Using PET-OMat-S in UPET, we calculate the volume per atom of 13 crystals of space group Fmm2 one at a time until one reaches 26.860 Å³, within 0.800 Å³.

The table below lists the mean atomic mass of each candidate, which is already known.

| candidate | mean atomic mass (u) |
|---|---|
| In8AsP7 | 75.64 |
| Co3PdB2 | 50.81 |
| Al2Ga2Bi3As | 111.91 |
| CdAg2SnTe2Se2 | 107.50 |
| CoNiCu | 60.39 |
| FeAg2SnS4 | 64.82 |
| Si4Ge3Sn | 56.12 |
| Al2Ga2PN3 | 33.30 |
| Cr2Fe2Ni | 54.88 |
| GaIn3As2N2 | 74.01 |
| MnCu2SnSe2S2 | 65.35 |
| Ga4In4Sb5AsP2 | 92.74 |
| Cs2Au2IBr5 | 118.62 |

Within crystals of space group Fmm2, earlier results link a higher mean atomic mass to a larger volume per atom in most cases, which offers a guide for the search.

We begin with CoNiCu, for which the calculation gives 11.236 Å³. Being below the target, this result leads us to CdAg2SnTe2Se2, which has a higher mean atomic mass of 107.50 u. The calculation returns 31.852 Å³. Drawing a straight line through the two most recent results, the target corresponds to a mean atomic mass of roughly 96.09 u. Of the candidates left, Ga4In4Sb5AsP2 (92.74 u) is nearest, and its result is 29.778 Å³. From a linear estimate based on the last two results, the target should lie at a mean atomic mass near 71.97 u. The nearest remaining candidate, GaIn3As2N2 at 74.01 u, gives 20.760 Å³. That falls short of the target, which points to a higher mean atomic mass. The next candidate is In8AsP7 (75.64 u), and it yields 26.825 Å³. The search thus ends with this crystal, which matches the target of 26.860 Å³ within the tolerance. In total it took five runs.